Candidates among crystals of three elements for a chosen volume per atom

This entry records a search among 15 crystals of three elements for one with a volume per atom of 13.8 Å³, within 0.5 Å³. Candidates are calculated one after another with WC, using GPAW.

The mean atomic mass of each candidate is already known and is listed below.

```
candidate                  mean atomic mass (u)
HfSi3C4 (Amm2)                             38.8
HfNiSn (half-Heusler)                     118.6
InAuSn (half-Heusler)                     143.5
TaNbP2 (Imm2)                              84.0
LiAl2Rh (Heusler)                          41.0
Si2GeSn (P-4m2)                            61.9
TiSi3C4 (Amm2)                             22.5
GaAuSe2 (I-42d)                           106.2
GaAlAs2 (P4/mmm)                           61.6
Ti2TaC3 (P-3m1)                            52.1
SnPb2S3 (Immm)                            104.9
Al2RhIr (P4/mmm)                           87.3
CaGa2P2 (P6_3/mmc)                         48.3
LaGaO3 (cubic perovskite)                  51.3
GaAlAs2 (R3m)                              61.6
```

The choice is guided by earlier results for crystals of three elements: in these, the volume per atom is mostly larger where the mean atomic mass is higher. Starting with HfNiSn, the result is 18.4 Å³. The value is above the target. The next candidate has a lower mean atomic mass: Al2RhIr, at 87.3 u, which gives 13.4 Å³. The search is complete after two runs, as this is the crystal sought.